Searching among crystals that contain arsenic for a crystal with a chosen band gap

Calculations at the LDA level in GPAW are used here to find, one by one, which of 12 crystals that contain arsenic has a band gap of 0.616 eV, within 0.050 eV. Relaxation of the structures had been done with PBEsol before this step.

Below, each candidate is listed with its known mean atomic mass.

\begin{tabular}{lr}
\hline
candidate & mean atomic mass (u) \\
\hline
Ga5In3As8 (Pm) & 81 \\
Mn2CuAsSe4 (Cm) & 71 \\
Al5As2P3 (Imm2) & 38 \\
Al2In2As3P (Fmm2) & 67 \\
GaAlAs2 (P3m1) & 62 \\
Al2InAs3 (Cmc2\_1) & 66 \\
Al4As3P (P6\_3mc) & 45 \\
Cu6AsP (P4/mmm) & 61 \\
ZrHfAs4 (Pmn2\_1) & 95 \\
GaAlAs2 (Pmn2\_1) & 62 \\
In6Sb2AsP3 (Cm) & 92 \\
CuAg2AsSe4 (Fmm2) & 84 \\
\hline
\end{tabular}

Guiding the choice is a rule from earlier results for crystals that contain arsenic: as mean atomic mass rises, band gap mostly falls.

The first candidate is Al4As3P, with a band gap of 1.598 eV.

Since the result is too high, Ga5In3As8 is chosen next for its higher mean atomic mass of 81 u, and it gives 0.000 eV.

Next, Al2In2As3P is chosen, since its mean atomic mass of 67 u lies nearest to the 67 u given by a straight line through the last two results. It gives 0.729 eV.

From the last two results, a straight line points to a mean atomic mass of about 69 u. Closest to that is Mn2CuAsSe4, with 71 u, which gives 0.181 eV.

With four runs completed, the search comes to an end without finding the wanted crystal. Both the results and the rule behind the search point to a mean atomic mass between 67 u and 71 u. Among the candidates not yet computed, none has a value in that interval. The best result remains Al2In2As3P's, with 0.729 eV.